**Tuning the mean nearest-neighbour distance of TiO2 (P4_2/mnm) by strain along [001] under uniaxial stress**

At what strain along [001] under uniaxial stress would the mean nearest-neighbour distance of TiO2 (P4_2/mnm) reach 1.954 Å, within 0.002 Å? Calculations with PBE in SIESTA 5.4.2 were used to find out. Only a fixed set of settings was available for the simulations: -2, -1, 0, +1 and +2 %.

A first calculation at 0 % yielded 1.961 Å.

The value so far was too high. Since stretching a crystal usually moves its atoms apart, the next run used -1 %, which gave 1.954 Å. This matched 1.954 Å closely enough, and the search was complete.